Selection of a crystal with a chosen effective electron mass from crystals that contain potassium

Which of 16 crystals that contain potassium has an effective electron mass of 0.22 mₑ, within 0.02 mₑ? The effective electron mass is calculated with PBE+D3 in CP2K, one candidate at a time.

The table lists the minimum direct gap of each candidate, taken from earlier calculations.

| candidate | structure | minimum direct gap (eV) |
|---|---|---|
| K2IBr | P4/mmm | 3.3 |
| K5CuSe3 | P-62m | 0.6 |
| K4HF3 | P4/mmm | 4.2 |
| K5LiSe3 | P-62m | 1.4 |
| K4HI3 | P4/mmm | 3.4 |
| K2NaAlF6 | Fm-3m | 6.9 |
| KZnF3 | cubic perovskite | 5.2 |
| K3HI2 | P4/mmm | 3.6 |
| K4HgAs2 | R-3m | 0.9 |
| KBr | rock salt | 4.2 |
| K4CdAs2 | R-3m | 0.8 |
| K5NaSe3 | P-62m | 1.1 |
| KNaAgI3 | Pmm2 | 2.3 |
| KCuAgI3 | Pmm2 | 1.3 |
| K5AgSe3 | P-62m | 1.1 |
| K3Sb | P6_3/mmc | 0.5 |

Among crystals that contain potassium, a larger minimum direct gap has mostly gone with a larger effective electron mass in earlier results. The choice of candidates follows this.

The first candidate is K3HI2. Its effective electron mass comes out as 0.45 mₑ. Since the value is too high, the search moves to a smaller minimum direct gap. K5LiSe3, with 1.4 eV, gives 0.29 mₑ. To bring the value down, a candidate with a smaller minimum direct gap is taken: K4CdAs2, at 0.8 eV. The result is 0.23 mₑ. The target was 0.22 mₑ. This crystal meets it within the tolerance, so the search stops here.